# Finding the right strain along [11-20] under uniaxial stress for the uniaxial stress of AlAgS2 (P3m1)

To find the strain along [11-20] under uniaxial stress at which AlAgS2 (P3m1) has a uniaxial stress of 0.5 GPa (within 0.1 GPa), I did a series of HSE06 runs with VASP. The calculations can only be run at -1, -0.5, +0.5 and +1 %.

At +1 %, the starting point, the result was 1.0 GPa. Because more stretching needs more tensile stress, a value that is too high tells you which side of the range to search. I therefore went to +0.5 % and got 0.5 GPa. That falls within the tolerance, so no further runs were needed.